We want to find, among 12 crystals of two elements, a crystal whose density is 2.92 g/cm³, allowing 0.40 g/cm³. The density is calculated for one candidate after another with PBE in VASP 6.6.1. Each candidate's mean atomic mass is known in advance. Here they are.

| candidate | structure | mean atomic mass (u) |
|---|---|---|
| TiC3 | P6/mmm | 21 |
| BeS | Pnma | 21 |
| B6N | R-3m | 11 |
| CaBe3 | I4/mmm | 17 |
| In2H5 | I4/mmm | 34 |
| Al3N | R3m | 24 |
| AlGa2 | P-6m2 | 55 |
| Zr3O8 | P-1 | 37 |
| HgMo | P4/mmm | 148 |
| W4Si | Pm-3m | 153 |
| BeTe | Pmma | 68 |
| YZr2 | P4_2/nmc | 90 |

In earlier results for crystals of two elements, the mean atomic mass and the density mostly rise together: a higher mean atomic mass tends to come with a higher density. This informs which candidate we take. We start with YZr2, which gives 5.21 g/cm³. We are above the target, so we move to a lower mean atomic mass and take AlGa2 (55 u). The result is 5.09 g/cm³. That is too high, so we turn to a crystal with a lower mean atomic mass: Al3N, whose mean atomic mass is 24 u. It gives 2.27 g/cm³. Treating the last two results as lying on a straight line, we expect the target near a mean atomic mass of 31 u. We take In2H5, whose mean atomic mass of 34 u is closest, and get 2.97 g/cm³. With this crystal the target of 2.92 g/cm³ is met, and the search ends after four runs.